# Searching among sheets that contain sulfur for a chosen minimum direct gap

We now ask which of 9 sheets that contain sulfur has a minimum direct gap of 1.624 eV, within 0.030 eV. The minimum direct gap is calculated with optB88-vdW in CP2K 2026.2, one candidate at a time.

The following table gives the mean nearest-neighbour distance for each candidate, as obtained in earlier calculations.

| candidate | form | mean nearest-neighbour distance (Å) |
|---|---|---|
| SrBiS2F | single layer | 2.5775 |
| CdSnBi2S6 | single layer | 2.5943 |
| MoS2 | 2 layers | 2.4324 |
| GeSb2Te2S2 | single layer | 2.8433 |
| GeSnS4 | single layer | 2.4949 |
| MoTeS | single layer | 2.5518 |
| SnSeS | single layer | 2.6834 |
| MoSeS | single layer | 2.4836 |
| HfS2 | 4 layers | 2.5489 |

For sheets that contain sulfur, earlier results suggest a simple trend: the mean nearest-neighbour distance and the minimum direct gap tend to move in opposite directions, so a larger mean nearest-neighbour distance mostly means a smaller minimum direct gap. We let this trend guide the search.

1. The calculation for GeSnS4 comes first and gives 1.131 eV.
2. That lies below the target, so we look for a smaller mean nearest-neighbour distance. The choice is MoS2, whose mean nearest-neighbour distance is 2.4324 Å, and the result is 1.627 eV.

Since this falls within the tolerance, this crystal is the answer, found after two runs.